## Which of the crystals of space group R-3m has the density we are after

To find which of 14 crystals of space group R-3m reaches a density of 10.941 g/cm³ (within 0.300 g/cm³), I calculated candidates one after the other using vdW-DF-cx in SIESTA. Here are the known values of the mean atomic mass for all the candidates.

```
candidate   mean atomic mass (u)
HfTaC2                      95.9
Cu3AgO2                     55.1
CrBC                        24.9
TiTa2Nb2N5                  66.6
ZnPd                        85.9
HfTa2Nb2N5                  79.6
Sc2Te2Se                    84.8
Zr2HfTi2N5                  52.7
ZrTa2Nb2N5                  70.9
PdBr2                       88.7
CoPdO2                      49.3
CrAlC                       30.3
RuMo                        98.5
Ba2CuO2F                    64.9
```

Earlier results for crystals of space group R-3m show that those with a higher mean atomic mass mostly have a higher density as well, so I used that to guide the choice. I started with CoPdO2, which gave 8.025 g/cm³. Too low, so I picked ZrTa2Nb2N5, whose mean atomic mass of 70.9 u is higher. Its result was 10.792 g/cm³. So the answer is ZrTa2Nb2N5, at 10.792 g/cm³. It took two runs.